We sought the share of Te replaced by Se at which the density of Bi2Sb2Te3S3 (Cm) reaches 6.619 g/cm³, within 0.010 g/cm³, using MACE-MPA-0+D3(BJ) calculations in MACE 0.3.16. Only the settings 0, 16.7, 66.7, 83.3 and 100 % are accessible in the present set of runs.

A first calculation at 100 % results in 6.380 g/cm³. 66.7 % was tried next, because the first run, made at the end of the range of settings, gave a value that was too low and left candidates on one side only. It gave 6.421 g/cm³. The last step went in the right direction but not far enough, so we continued to 0 %, which gives 6.625 g/cm³. This lies within the tolerance, and the search for 6.619 g/cm³ ended after three runs.

For completeness, the table below gives every run described above in chronological order.

```
share replaced (%)	density (g/cm³)
100	6.380
66.7	6.421
0	6.625
```